At which strain along [0001] under uniaxial stress does the volume per atom of ZnNi4 (R-3m) come to 11.284 Å³, within 0.006 Å³? Calculations with PBE, carried out in the unnamed plane-wave code, are used to answer this. The settings for which runs can be made are limited to -2.4, -1.6, -0.8 and 0 %. Values between or beyond these cannot be calculated.

Starting at 0 %, the calculation gives 11.361 Å³. With the value too high, the choice of the next setting follows from physics: stretching a crystal usually gives it more volume. The run at −1.6 % gives 11.280 Å³.

The target is thus met within the tolerance, and the search concludes after two runs. An interpolation between the runs places the exact value of 11.284 Å³ at about −1.521 %.